Searching over strain along [110] under uniaxial stress for a target volume per atom in ZnN2O6 (Pa-3)

Here we search for one setting. What strain along [110] under uniaxial stress brings the volume per atom of ZnN2O6 (Pa-3) to 11.94 Å³? We accept any result within 0.01 Å³. The runs use UPET with PET-OMat-S+D3(BJ). The answer must come from the settings we can actually run. Those are -2.4, -1.6, -0.8 and 0 %, and only those.

We start at 0 %. The result is 11.99 Å³. Physics tells us that stretching a crystal usually gives it more volume. The value is too high, so we step to −1.6 %. The result is 11.94 Å³. This is within the tolerance, and the search ends. In total we made two runs.